# The lattice parameter c of RuMoN (I-4m2) as a function of pressure

For RuMoN (I-4m2), which pressure brings the lattice parameter c to 8.22 Å, give or take 0.01 Å? We find out by running PET-OMat-S in UPET. Calculations can be done at 0, 4, 8 and 12 GPa and at no other settings.

We start at 4 GPa and get 8.29 Å. The current value is too high. From physics, pressure usually shortens the lattice parameters, so the search moves on to 8 GPa. The result is 8.22 Å. The run at 8 GPa gives 8.22 Å, close enough to 8.22 Å, and we stop after two runs.